**Choosing the share of Sc replaced by Y that gives ScB2 (P6/mmm) a wanted density**

This search concerns ScB2 (P6/mmm) and its density. The target is 4.69 g/cm³, with a tolerance of 0.07 g/cm³. The setting to vary is the share of Sc replaced by Y, and the runs use r2SCAN in VASP. Calculations are available only at 0, 25, 50, 75 and 100 %.

At 0 %, the first run gives 3.65 g/cm³. The first run was made at a setting at one end of the range, and its value was too low, so only settings on one side remain. The next run therefore uses 25 %, which gives 4.04 g/cm³. Drawing a straight line through the last two results gives about 67 % for the target. The nearest setting available is 75 %. It yields 4.73 g/cm³. The result lies within the tolerance. The search took three runs in total.

All runs from this section appear in the table below. They are given in the order in which they were made.

\begin{tabular}{lr}
\hline
share replaced (\%) & density (g/cm³) \\
\hline
0 & 3.65 \\
25 & 4.04 \\
75 & 4.73 \\
\hline
\end{tabular}